# Search among crystals that contain aluminium for a wanted Debye temperature

Target Debye temperature 643.8 K, tolerance 10.0 K, among 12 crystals that contain aluminium. Calculations one candidate at a time, PET-OMAD-S in UPET.

Known volume per atom per candidate, taken from previous calculations:

| candidate | structure | volume per atom (Å³) |
|---|---|---|
| Al2GaAs3 | I-4m2 | 22.855 |
| TiNbAl6 | Cmmm | 15.638 |
| BaAlGeH | P3m1 | 20.754 |
| Al5InSb5As | Cm | 28.794 |
| TiAl2WSn2 | Cc | 19.538 |
| NbAlRh2 | P4/mmm | 14.251 |
| Y2ScAlN4 | R-3m | 11.965 |
| AlIn2P3 | I-4m2 | 23.614 |
| Sc3AlPb | Pm-3m | 25.882 |
| AlIn2As2P | I-4m2 | 25.411 |
| AlIn3Hg2Se8 | C2 | 27.653 |
| Al8CuRuMo2 | Pmm2 | 17.528 |

For crystals that contain aluminium, volume per atom and Debye temperature have mostly moved in opposite directions in earlier results: a larger volume per atom, a lower Debye temperature. Candidates are picked accordingly.

The first candidate, Sc3AlPb, gives 286.9 K. A smaller volume per atom should raise the result. Candidate NbAlRh2 (14.251 Å³) gives 438.7 K. Being below the target, this result points to a crystal with a smaller volume per atom. Y2ScAlN4, whose volume per atom is 11.965 Å³, gives 649.9 K. The target was 643.8 K, and this crystal meets it. Search stopped after three runs.